**Finding a crystal with a given transverse speed of sound among crystals with the fluorite structure**

The task: find one of 13 crystals with the fluorite structure whose transverse speed of sound is 1.51 km/s, within 0.08 km/s. We calculate candidates one by one with SevenNet-0 in SevenNet 0.13.0.

For all candidates the mean atomic mass is known in advance. Here it is:

```
candidate  mean atomic mass (u)
AuBi2                     205.0
HfO2                       70.2
ZrO2                       41.1
NiGe2                      68.0
CoRh2                      88.3
CaCl2                      37.0
SrCl2                      52.8
NiSi2                      38.3
CdF2                       50.1
CoSi2                      38.4
CaF2                       26.0
CoGe2                      68.1
BaF2                       58.4
```

We draw on earlier results for crystals with the fluorite structure. In these, a higher mean atomic mass mostly means a lower transverse speed of sound. That steers the choice.

First we calculate CdF2. We get 1.79 km/s. Above the target. Next comes CoGe2, with a higher mean atomic mass of 68.1 u. It gives 1.37 km/s. The linear estimate gives a mean atomic mass of about 62.1 u. Of the crystals left, BaF2 lies nearest, at 58.4 u. We get 2.36 km/s. The result lies above the target. The next candidate needs a higher mean atomic mass. We take NiGe2 (68.0 u) and get 1.56 km/s. This crystal meets the target. No further calculation is needed.